This section searches for the pressure that brings the lattice parameter a of InGaZnO4 (R3m) to 3.288 Å, within 0.003 Å. All runs use r2SCAN in the unnamed plane-wave code. The calculations are possible at 0, 2.5, 5 and 10 GPa and at no other setting.

We start at 2.5 GPa and obtain 3.296 Å. So far the result is too high. We know that pressure usually shortens the lattice parameters. This points to 5 GPa, which yields 3.283 Å. The target of 3.288 Å lies between the results for 2.5 GPa and 5 GPa, two neighbouring settings, but neither result falls within the tolerance. The closest is 5 GPa, with 3.283 Å. A straight line between the two results reaches the target at about 4.0 GPa.